Goal: the thickness of a film with (100) faces at which the mean nearest-neighbour distance of Ca4SbAsO (I4mm) reaches 2.5707 Å, within 0.0010 Å. Calculations with SevenNet-0+D3(BJ) in SevenNet answer this. At present, runs can be done only at 4.6, 6.8, 9.1 and 11.4 Å.

At 9.1 Å, the first run gives 2.5730 Å.

The value is too high, but a single run cannot tell which way to move. At 6.8 Å we get 2.5700 Å. The result meets the target of 2.5707 Å within tolerance, and the search is complete.